Sought: the strain along [001] under uniaxial stress at which CaZrIn10Rh2 (Pmmm) has a mean nearest-neighbour distance of 2.8826 Å, within 0.0010 Å. Calculations with optB88-vdW in CP2K. The available settings are limited to -3.6, -2.4, -1.2 and 0 %.

At 0 % the value is 2.8966 Å. The result is too high, and stretching a crystal usually moves its atoms apart. The search therefore continues with -1.2 %, giving 2.8905 Å.

A straight line through the last two runs reaches the target at about -2.8 %. The nearest available setting, -2.4 %, gives 2.8828 Å. That matches 2.8826 Å within tolerance, and the search stops here, after three runs.